**Searching crystals of space group Cc for a target band gap**

Using VASP 6.6.1 with PBE, we calculate the band gap of 12 crystals of space group Cc one at a time, until one reaches 5.5 eV within 0.1 eV. The table below lists the mean nearest-neighbour distance for each candidate, as known from earlier calculations.

| candidate | mean nearest-neighbour distance (Å) |
|---|---|
| GaIn2P3 | 2.447 |
| HfWO5 | 1.867 |
| CuPdIr2B2 | 2.143 |
| YMg2PO6 | 1.822 |
| SiO2 | 1.621 |
| SiGeSnS6 | 2.215 |
| Si2Ge3Sn | 2.457 |
| SiGeSnO6 | 1.735 |
| HfGeN2O | 1.841 |
| GeO2 | 1.760 |
| Mg2VInO6 | 1.910 |
| SiGeSnSe6 | 2.372 |

The choice is guided by earlier results for crystals of space group Cc: where the mean nearest-neighbour distance is larger, the band gap is mostly smaller.

For SiGeSnO6, the first candidate, the result is 2.4 eV.

With the result too low, we turn to SiO2, which has a smaller mean nearest-neighbour distance (1.621 Å). Result: 5.5 eV.

This crystal is the one sought, so the search ends after two runs.